## WMoSe4 (single layer): minimum direct gap as controlled by biaxial strain in its plane

Target: a minimum direct gap of 1.53 eV ± 0.02 eV for WMoSe4 (single layer). The setting varied is biaxial strain in its plane, and each run is a GFN1-xTB calculation in tblite. The available settings are limited to 0, +1, +2 and +3 %.

The first run, at 0 %, gives 1.64 eV.

The first run used a setting at one end of the available range, and its value was too high. Only settings on one side therefore remain, and the next is +1 %, which gives 1.52 eV.

This meets the target within the tolerance, and the search finished after two runs.

An interpolation between the calculated points places exactly 1.53 eV at about +0.92 %.